The minimum direct gap is to be 1.57 eV, within 0.08 eV, for one of 12 crystals that contain selenium. Candidates are calculated singly with PBEsol, using VASP. The geometries used here come from relaxations with PBE. For every candidate the mean atomic mass is known in advance:

```
candidate,structure,mean atomic mass (u)
HgPbSeS,P3m1,130
HfSeO5,Pnma,48
ZnCd2Se3,I-4m2,88
Zr3HfSe8,I-42m,90
SiSe2,I-42d,62
Ga2In2SeS3,Pm,68
In2SeS,Pmn2_1,85
ZnPbSeS,P3m1,96
GaInTeSe,C2,98
In2CdSe4,I-42m,94
TiSe2O6,P2_1/c,34
MgZn3Se2S2,Pm,55
```

We are guided by earlier results for crystals that contain selenium: where the mean atomic mass is higher, the minimum direct gap is mostly smaller.

1. The calculation for GaInTeSe, taken first, gives 0.38 eV.
2. Too low, so SiSe2 is tried next, with its lower mean atomic mass of 62 u. Result: 2.44 eV.
3. Linearly, the target corresponds to a mean atomic mass of about 77 u. Among the remaining crystals, In2SeS, with 85 u, is nearest. It gives 1.42 eV.
4. Since the value falls short of the target, we choose a lower mean atomic mass: Ga2In2SeS3 (68 u), which gives 1.59 eV.

This crystal therefore meets the requirement, which ends the search.